**Finding the pressure that gives HfTi2Si3 (Cmmm) a target density**

Search for HfTi2Si3 (Cmmm): at what pressure is the density equal to 6.606 g/cm³, within 0.030 g/cm³? Each run is an r2SCAN calculation in VASP 6.6.1. Runs are available only at 0, 4, 8 and 12 GPa.

At 0 GPa, the first run gives 6.410 g/cm³.

So far the value is too low. The search moves to 8 GPa because pressure raises the density. Result: 6.798 g/cm³.

The last two runs, joined by a straight line, point to about 4.0 GPa. The closest available setting is 4 GPa, which gives 6.618 g/cm³.

That is close enough to 6.606 g/cm³. Search done after three runs.